At what strain along [0001] under uniaxial stress does the minimum direct gap of LuZnAgP2 (P3m1) reach 1.471 eV, within 0.006 eV? Calculations with HSE06@PBE in GPAW answer the question. The geometries used here were relaxed in advance with PBEsol. The calculations could be run only at -1, 0, +1 and +2 %.

The search begins at 0 %, which gives 1.573 eV. The result lies above the target. A second run, at +2 %, is needed to find the direction. It yields 1.471 eV. It lies within the tolerance of the target. No further run is needed.